This memo reports a search among 14 crystals of three elements for one with a shear modulus of 53 GPa, to within 8 GPa. Candidates are calculated one after another with GFN1-xTB using tblite 0.8.0.

For each candidate, the volume per atom is already known from earlier calculations:

\begin{tabular}{lrr}
\hline
candidate & structure & volume per atom (Å³) \\
\hline
TaSi3Ge4 & P-4m2 & 22.52 \\
Si4Ge7Sn & Cm & 24.07 \\
Al4AsP3 & I-42m & 21.43 \\
GeSnC14 & P-42m & 7.30 \\
Al5In2P7 & I-4m2 & 22.85 \\
GaAlAs2 & Pmc2\_1 & 22.79 \\
HfTi5N6 & P2/m & 9.28 \\
Ga4BAs5 & R3m & 22.13 \\
In4P3N & R3m & 24.36 \\
TiRu3O8 & C2/m & 10.18 \\
Si2PbN4 & Pm & 12.72 \\
GaB4N5 & R3m & 6.98 \\
Al2GaAs3 & Cmc2\_1 & 22.41 \\
Si4Ge7Sn3 & R3m & 25.11 \\
\hline
\end{tabular}

Earlier results for crystals of three elements show that those with a larger volume per atom mostly have a lower shear modulus. This guides the choice of candidates.

Starting with Ga4BAs5 gives a shear modulus of 32 GPa.

That is too low, so a crystal with a smaller volume per atom is next: Al4AsP3, with a volume per atom of 21.43 Å³. It gives 36 GPa.

Too low. Moving to a smaller volume per atom, the next candidate is Si2PbN4 (12.72 Å³), which gives 57 GPa.

That matches the target of 53 GPa, and the search ends after three runs.